# Locating the biaxial strain in the (0001) plane that yields a desired volume per atom for AlGaSbAs (R3m)

For AlGaSbAs (R3m), we vary the biaxial strain in the (0001) plane until the volume per atom matches 26.6 Å³ to within 0.1 Å³, calculated with PBE in CP2K. No setting other than -0.8, 0, +0.8 and +1.6 % can be sampled.

The search begins at 0 %, with a result of 26.9 Å³.
The value obtained so far is too high. It is known that stretching a crystal usually gives it more volume, so the search moves to −0.8 % and obtains 26.6 Å³.
The search is complete after two runs, since this value matches the target within the tolerance.